The question considered is which of 12 crystals of space group Imm2 reaches a band gap of 2.33 eV, with a tolerance of 0.09 eV. The band gap is computed candidate by candidate, with r2SCAN+rVV10 in VASP 6.6.1. All calculations start from structures previously relaxed with LDA. The mean atomic mass, known for all candidates, is given in the table below.

| candidate | mean atomic mass (u) |
|---|---|
| Hf4W3 | 180.8 |
| AlIn6Sb3As4 | 98.6 |
| Cd4PbSe5 | 105.2 |
| Hf4Nb3 | 141.8 |
| In3SbAsP | 95.4 |
| Ti3GeO8 | 28.7 |
| Hg4PbSe5 | 140.4 |
| Sc3AlInN5 | 34.7 |
| B3SbAsP | 43.3 |
| TiGe3O8 | 32.8 |
| Ga3SbAsP | 72.8 |
| Al3SbAsP | 51.4 |

In earlier results for crystals of space group Imm2, the band gap was mostly smaller when the mean atomic mass was higher. This tendency is used to select among the candidates. The search starts with B3SbAsP, which gives 0.61 eV. Since the result is below target, Ti3GeO8 is chosen for its lower mean atomic mass of 28.7 u. It gives 2.29 eV. As the result falls within the tolerance, this crystal is the one the search was for.